**Finding a crystal with a given work function among films that contain aluminium**

Suppose we want a crystal with a work function of 4.385 eV, give or take 0.040 eV, among 12 films that contain aluminium. We calculate the work function of the candidates one by one with PBEsol, using GPAW 26.7.0. Before starting, it helps to look at the mean nearest-neighbour distance of the candidates, which earlier calculations have already provided.

| candidate | crystal structure | film | mean nearest-neighbour distance (Å) |
|---|---|---|---|
| MnAl2B6(10-11) | – | 12 Å, Mn at the surface | 1.8976 |
| HfMnAl2Ge2(100) | – | 8 Å, Hf at the surface | 2.4714 |
| Al2In(11-20) | CdI2 type | 6.0 Å | 2.8494 |
| Al5In2Cu7(11-20) | – | 10 Å, In at the surface | 2.5094 |
| AlCd(10-10) | R-3m | 3.4 Å | 2.7188 |
| AlGaCu(110) | half-Heusler | 6.1 Å | 2.4879 |
| Al2Au(111) | antifluorite | 10.4 Å | 2.5841 |
| AlB3As2P2(010) | Cm | 5.1 Å | 2.0194 |
| AlCuAg(100) | I4mm | 6.3 Å | 2.5408 |
| AlNiCu(11-20) | P3m1 | 4.0 Å | 2.4047 |
| Sc3Al(111) | Cu3Au type | 12.6 Å | 3.0288 |
| AlIn2Ag2(0001) | – | 12 Å, Al at the surface | 2.7937 |

Earlier results for films that contain aluminium show that those with a larger mean nearest-neighbour distance mostly have a smaller work function. We used this to guide our choice of candidates.

We begin the search with Al2In(11-20) and obtain a work function of 4.176 eV. That is too low. The next candidate should have a smaller mean nearest-neighbour distance, so we choose AlIn2Ag2(0001), with 2.7937 Å, and obtain 4.366 eV. This crystal fulfils the target of 4.385 eV. It is the one we were looking for, found after two runs.